### Lattice parameter c of NaNO2 (Imm2) as a function of share of Na replaced by Li

At which share of Na replaced by Li does the lattice parameter c of NaNO2 (Imm2) reach 5.538 Å, within 0.030 Å? Calculations with PBEsol in VASP 6.6.1 are used to find out. Runs can be done only at 0, 33.3, 66.7 and 100 %, and at no other settings.

First up is 33.3 %, giving 5.407 Å. Since the result is below the target and one run cannot show the way, the next run is at 66.7 %. It comes out at 5.253 Å. A straight line through the last two runs reaches the target at about 5 %. The nearest available setting is 0 %, which gives 5.520 Å. This result is within tolerance, and the search is done.